This search asks which biaxial strain in the (110) plane gives ScB12 (Fm-3m) a mean nearest-neighbour distance of 1.750 Å, to within 0.001 Å. Each step is an LAK calculation in VASP. Each candidate setting must come from this list: -2.25, -1.5, -0.75 and 0 %.

A first calculation at 0 % yields 1.775 Å.

The current value is too high. It is known that stretching a crystal usually moves its atoms apart, so the search shifts to -0.75 % and finds 1.766 Å.

Fitting a straight line to the last two runs, we expect the target at about -2.08 %. The run at -2.25 %, the nearest setting, returns 1.750 Å.

This one is within the tolerance, and the search finishes.